### Finding the pressure that gives Nb (bcc) a chosen change in volume per atom

Which pressure gives Nb (bcc) a change in volume per atom of −2.642 %, within 0.300 %? To find out, we calculate the change in volume per atom with PET-OMat-S in UPET at several settings. Only the settings 5, 10, 15 and 20 GPa are open to calculation, and no values in between can be tried.

Our first calculation is made at 15 GPa. It gives −7.299 %. Too low, then. One point says nothing about direction, so we add a run at 10 GPa and obtain −5.174 %.

The last two points, joined by a straight line, reach the target at about 4.0 GPa. At 5 GPa, the nearest setting, the result is −2.761 %. The search is finished, since this value is close enough to −2.642 %. It took three runs.